### Dependence of the band gap of WMoS4 (P-6m2) on biaxial strain in the (0001) plane

The aim is to find the biaxial strain in the (0001) plane for which WMoS4 (P-6m2) has a band gap of 0.60 eV, to within 0.01 eV. Calculations with PBE+D3(BJ), carried out in VASP, serve this purpose. Calculations can be performed only at the following settings: -2, -1, 0, +1 and +2 %.

The first run, at 0 %, gives 0.82 eV. This value is too high, and a single run does not indicate in which direction to proceed. A second run is therefore made at +2 %, giving 0.60 eV. With this result the target of 0.60 eV is met within the tolerance, and the search is complete.